Matching a set Fermi velocity within a group of crystals that contain aluminium

There are 12 crystals that contain aluminium to choose from. We look for one with a Fermi velocity of 4.00 ×10⁵ m/s, within 0.20 ×10⁵ m/s. The Fermi velocity is calculated with revPBE in GPAW 26.7.0, one candidate at a time. Before these calculations, all structures were relaxed with PBEsol. For all candidates, the mean atomic mass is known in advance. It is listed below.

```
candidate	mean atomic mass (u)
AlNiRu2 (Heusler)	72
AlFe (CsCl type)	41
AlInSbN (Pmm2)	69
AlGaSbN (Pmm2)	58
AlRu (CsCl type)	64
AlBSbN (Pmm2)	43
Al2NiCu (P2/m)	44
AlGe2Sn (Pmm2)	73
GaAlSb2 (R-3m)	85
Al2CuPt (P2/m)	78
AlGaCo2 (P4/mmm)	54
Al3Co (P-6m2)	35
```

Earlier data on crystals that contain aluminium help here. In these, the Fermi velocity is mostly higher where the mean atomic mass is higher. This tells us which candidate to try.

The first calculation is for AlInSbN. It gives 7.71 ×10⁵ m/s. The result is above the target. The next candidate should have a lower mean atomic mass. We take Al2NiCu, whose mean atomic mass is 44 u. It gives 6.73 ×10⁵ m/s. The last result is too high. We therefore try Al3Co, whose mean atomic mass of 35 u is lower. This gives 3.96 ×10⁵ m/s. The tolerance is met. We have found the crystal we were looking for.